# Screening films that contain tin for a wanted value of surface energy

Problem: which of 11 films that contain tin has a surface energy of 1.1 J/m², within 0.1 J/m²? I calculate the surface energy with PET-MAD-S 1.6 in UPET 0.3.1, one candidate at a time. The table below shows the mean nearest-neighbour distance for every candidate, taken from earlier calculations.

```
candidate         crystal structure    film  mean nearest-neighbour distance (Å)
MgCuSn(110)            half-Heusler  10.9 Å                                2.635
Ag2SnTe2Se(010)              Cmc2_1   6.7 Å                                2.681
SnSiO4(100)                  Pmn2_1   4.4 Å                                1.725
Au9HgSn2(100)                    C2   8.8 Å                                2.745
LuAuSn(110)            half-Heusler   7.0 Å                                2.821
SnPb2TeSe2(010)                Imm2  12.4 Å                                2.863
YSn3(111)                Cu3Au type   5.4 Å                                3.120
AuSn4(100)                     Ccce  13.1 Å                                2.796
CdSnPbTe3(11-20)               P3m1   8.8 Å                                2.917
PbSnS2(10-10)                  R-3m   5.9 Å                                2.639
Si2SnC3(100)                   Imm2   6.5 Å                                1.862
```

In earlier results for films that contain tin, the surface energy is mostly lower when the mean nearest-neighbour distance is larger. This tells me which candidate to try.

My first choice is CdSnPbTe3(11-20), which gives 0.2 J/m². The value is too low, so the next candidate is MgCuSn(110), with a smaller mean nearest-neighbour distance of 2.635 Å. It yields 1.1 J/m². This is the crystal I was looking for, found after two runs.